Which of 8 crystals of space group I-4 has a maximum zone-centre phonon frequency without LO shift of 512 cm⁻¹, within 5 cm⁻¹? We answer this by calculating one candidate at a time with r2SCAN in VASP 6.6.1. The table below lists the mean atomic mass of each candidate, which is already known.

```
candidate	mean atomic mass (u)
Si9C	26.48
MgBePb2As4	93.43
Si9Ge	32.54
InAsS4	53.00
CdAgAuSiSe4	95.15
AlAsS4	38.36
GaAsS4	45.48
GaInAg2S4	66.07
```

Among crystals of space group I-4, a higher mean atomic mass mostly goes with a lower maximum zone-centre phonon frequency without LO shift, as earlier results show. We use this to choose which candidate to calculate.

The first candidate is MgBePb2As4. Its maximum zone-centre phonon frequency without LO shift comes out as 489 cm⁻¹. The result is below the target. We therefore choose a candidate with a lower mean atomic mass, namely GaInAg2S4 (66.07 u), and obtain 342 cm⁻¹. GaInAg2S4 does not follow the rule of thumb: its result lies further from the target. This shows that the mean atomic mass is not all that matters. The search continues. Since we are below the target, we move to a lower mean atomic mass. Si9Ge, at 32.54 u, gives 511 cm⁻¹. This value matches the target of 512 cm⁻¹, so the crystal is the one sought, and we stop here.